### Finding the strain along [110] under uniaxial stress that gives Na4IrO4 (I4/m) the volume per atom I want

To find the strain along [110] under uniaxial stress at which Na4IrO4 (I4/m) has a volume per atom of 13.975 Å³ (within 0.020 Å³), I ran a series of SevenNet-0 calculations with SevenNet. The calculations can only be done at -3.6, -2.4, -1.2 and 0 %, not at values in between.

A first calculation at 0 % comes out at 14.236 Å³. At this point the result is too high. We know that stretching a crystal usually gives it more volume, so the search moves to -2.4 %, and that run gives 13.963 Å³. That is within the tolerance of the target, so the search stops here. Interpolated from the runs, exactly 13.975 Å³ corresponds to around -2.29 %.